The aim here is to find the strain along [100] under uniaxial stress at which Sr2MgMoO6 (I4/m) has a transverse strain of -0.442 %, give or take 0.050 %, using calculations with r2SCAN+D3(BJ) in the unnamed code. The calculations can only be run at a fixed set of settings, however: -2.4, -1.2, +1.2 and +2.4 %.

The opening run is made at -2.4 % and returns 0.603 %.
At this point the value is too high. It is well established that a crystal that is stretched in one direction usually shrinks across it, so -1.2 % is the sensible next step. It gives 0.293 %.
If the last two results are joined by a straight line, the target lies at about +1.6 %. The nearest setting available, +1.2 %, gives -0.281 %.
A straight line through the last two runs reaches the target at about +1.9 %. The nearest available setting is +2.4 %, which gives -0.544 %.
The search ends without a match. The target of -0.442 % lies between the results for +1.2 % and +2.4 %, which are neighbouring settings, but neither comes within the tolerance. The closer of the two is +2.4 %, at -0.544 %, and a straight line between the two results would reach the target at about +1.9 %.